**Which of the crystals of space group P6_3/mmc that contain cadmium has the volume per atom I was after**

Which of 9 crystals of space group P6_3/mmc that contain cadmium has a volume per atom of 20.998 Å³, within 0.300 Å³? I worked through them one at a time with PBEsol calculations in the unnamed plane-wave code. For each candidate I already had the mean atomic mass, shown in this table.

```
candidate  mean atomic mass (u)
CdCuP                     68.98
YCdGe                     91.32
CaCd2                     88.30
CdWN2                     81.07
Cd                       112.41
CdCuSi                    68.01
AlInCd2O5                 49.62
CdAgN                     78.10
CdO                       64.20
```

Earlier results for crystals of space group P6_3/mmc that contain cadmium suggest that the volume per atom is mostly larger when the mean atomic mass is higher. That guided my choice.

I started with AlInCd2O5, which gives 13.053 Å³.

That is too low. The next candidate has a higher mean atomic mass. It is CdWN2, at 81.07 u, and it gives 11.245 Å³.

That result for CdWN2 goes against the trend, so the mean atomic mass alone doesn't decide it. I continued from this point. To bring the value up, Cd is chosen for its higher mean atomic mass (112.41 u). Result: 20.880 Å³.

This crystal is the one I was searching for.